A search among crystals of three elements for a specified volume per atom

The aim is to find, among 9 crystals of three elements, a crystal whose volume per atom is 12.533 Å³ to within 0.400 Å³. Candidates are calculated one after another using r2SCAN+rVV10+SOC in the unnamed plane-wave code.

For all candidates, the mean atomic mass is available in advance, as follows.

| candidate | structure | mean atomic mass (u) |
|---|---|---|
| BaTiO3 | P4mm | 46.64 |
| Ta2NbP3 | Amm2 | 91.29 |
| NiPdSi2 | Pmm2 | 55.32 |
| TiSi4C5 | R3m | 22.03 |
| PbSb2O6 | P-31m | 60.75 |
| Hf5TiTe6 | P-62m | 142.16 |
| CaSnF6 | Fm-3m | 34.10 |
| ZrTaN | P4/nmm | 95.39 |
| ZnPbS2 | P-6m2 | 84.17 |

Among crystals of three elements, a higher mean atomic mass has in earlier results mostly gone together with a larger volume per atom. The search makes use of this tendency.

Ta2NbP3 is calculated first. Its volume per atom is 15.747 Å³.

Since the value exceeds the target, the next candidate has a lower mean atomic mass. This is PbSb2O6 (60.75 u), which yields 14.502 Å³.

Being too high, the last result points to a lower mean atomic mass. BaTiO3, with 46.64 u, is calculated next and gives 12.796 Å³.

This crystal therefore meets the requirement, and the search concludes after three runs.